Screening crystals that contain vanadium for a target bulk modulus

The task is to find, among 10 crystals that contain vanadium, a crystal whose bulk modulus is 57 GPa within 1 GPa. Each candidate is calculated in turn with PBE+D3(BJ), using the unnamed code. The table below gives the formation energy of each candidate, taken from earlier calculations.

```
candidate        formation energy (eV/atom)
VSeS (P3m1)                           -0.84
V2O5 (P-1)                            -2.22
VPtS4 (P2/m)                          -0.61
VSnS4 (P-3m1)                         -0.67
ScVCl8 (P2)                           -1.51
VSnSe4 (P-3m1)                        -0.44
V2Mo2O11 (R-3m)                       -2.00
V2O5 (Pmmn)                           -2.25
VS2 (CdI2 type)                       -1.00
V2Se3S (P-3m1)                        -0.77
```

Among crystals that contain vanadium, a higher formation energy has mostly gone with a lower bulk modulus in earlier results, and this guides which candidate to try.

We begin with VSnS4, and its bulk modulus is found to be 41 GPa. The target has not been reached, and so the next choice is ScVCl8, with a lower formation energy (-1.51 eV/atom). This gives 14 GPa. The result for ScVCl8 moved away from the target, against the rule of thumb, so the formation energy is not all that counts. The search goes on. To bring the value up, we move to V2O5 (Pmmn), whose formation energy of -2.25 eV/atom is lower. Its result is 63 GPa. From a linear estimate, a formation energy of about -2.16 eV/atom should hit the target. Of the remaining crystals, V2O5 (P-1) is closest at -2.22 eV/atom, and its result is 59 GPa. Since the value is too high, we choose V2Mo2O11, with a higher formation energy of -2.00 eV/atom, and obtain 57 GPa. That matches the target of 57 GPa, so this crystal is the one sought.